Search for a specified minimum direct gap in films with (010) faces

This section identifies which of 13 films with (010) faces reaches a minimum direct gap of 1.597 eV to within 0.090 eV. Each candidate is calculated in turn with r2SCAN in VASP.

For each candidate, the mean nearest-neighbour distance from earlier calculations is given below.

| candidate | crystal structure | film | mean nearest-neighbour distance (Å) |
|---|---|---|---|
| SiGeO4(010) | Cmmm | 12.3 Å | 1.790 |
| Ga2In2SbAs3(010) | Cm | 8.4 Å | 2.528 |
| Al4Sb2AsP(010) | Cm | 8.3 Å | 2.450 |
| Cu2GeS3(010) | Cc | 11.2 Å | 2.228 |
| AlBN2(010) | Cm | 4.0 Å | 1.516 |
| La3SiI5(010) | P-1 | 8.7 Å | 3.003 |
| AlGa4As5(010) | Cm | 8.1 Å | 2.433 |
| GaIn2SbAs2(010) | Cm | 6.4 Å | 2.556 |
| HfO2(010) | Pca2_1 | 5.0 Å | 1.988 |
| Al3Ga2P5(010) | Cm | 5.8 Å | 2.333 |
| ZrO2(010) | P2_1/c | 10.4 Å | 2.041 |
| Al2InBi2As(010) | Cm | 8.9 Å | 2.584 |
| Sc3AlInN5(010) | Imm2 | 4.5 Å | 2.137 |

The choice of candidates follows a trend from earlier results for films with (010) faces: a larger mean nearest-neighbour distance mostly comes with a smaller minimum direct gap.

Al3Ga2P5(010) is calculated first and gives a minimum direct gap of 0.920 eV.

To raise the result, we select ZrO2(010), with a smaller mean nearest-neighbour distance of 2.041 Å. Its value is 2.480 eV.

Linear estimation from the last two results points to a mean nearest-neighbour distance of about 2.206 Å. We take Cu2GeS3(010), whose mean nearest-neighbour distance of 2.228 Å is the closest available, and obtain 0.742 eV.

The linear estimate from the last two results places the target near a mean nearest-neighbour distance of 2.136 Å. The closest remaining candidate is Sc3AlInN5(010), at 2.137 Å, which yields 1.567 eV.

It is the crystal that was looked for, and the search ends here.